For NiS (NiAs type), the lattice parameter a depends on the share of Ni replaced by Cr. The aim is a lattice parameter a of 3.4009 Å, within 0.0008 Å. We calculate it with PBEsol in VASP 6.6.1. The choice of setting is limited. A run can be made at 0, 5.56, 8.33 and 16.67 % only.

The first setting is 5.56 %. It gives 3.4030 Å. The result lies too high. A single run cannot tell us the direction. A second run at 16.67 % gives 3.3906 Å. Drawing a straight line through the last two points, we expect the target near 7.4 %. The run at 8.33 %, the nearest setting, gives 3.4007 Å. That value falls within the tolerance, and the search stops here.